**Screening of crystals with the wurtzite structure for a target band gap**

To identify a crystal with a band gap of 3.21 eV (tolerance 0.20 eV) among 13 crystals with the wurtzite structure, HSE06@PBE calculations were run in GPAW for one candidate at a time. Prior to these calculations, the structures were relaxed with LDA.

The search was guided by the known mean atomic mass of each candidate, given in the table below.

| candidate | mean atomic mass (u) |
|---|---|
| BP | 20.89 |
| CdSe | 95.69 |
| CdS | 72.23 |
| SiC | 20.05 |
| ZnTe | 96.49 |
| AlN | 20.49 |
| GaP | 50.35 |
| GaN | 41.87 |
| AlSb | 74.37 |
| ZnO | 40.69 |
| CdTe | 120.00 |
| GaAs | 72.32 |
| BN | 12.41 |

Candidates were selected using the trend found earlier for crystals with the wurtzite structure: a higher mean atomic mass mostly came with a smaller band gap.

The initial candidate, GaP, gave a band gap of 2.17 eV.

Since the value fell short of the target, the next candidate had a lower mean atomic mass. This was BP (20.89 u), which gave 1.59 eV.

Contrary to the expected trend, BP gave a value further from the target, which showed that the mean atomic mass was not the sole factor. The search was continued. Since the value fell short of the target, the next candidate had a lower mean atomic mass. This was BN (12.41 u), which gave 6.55 eV.

From the last two results, a straight line indicated a mean atomic mass of about 18.12 u. Of the crystals not yet calculated, SiC (20.05 u) was closest and gave 3.17 eV.

This crystal met the requirement, and the search ended after four runs.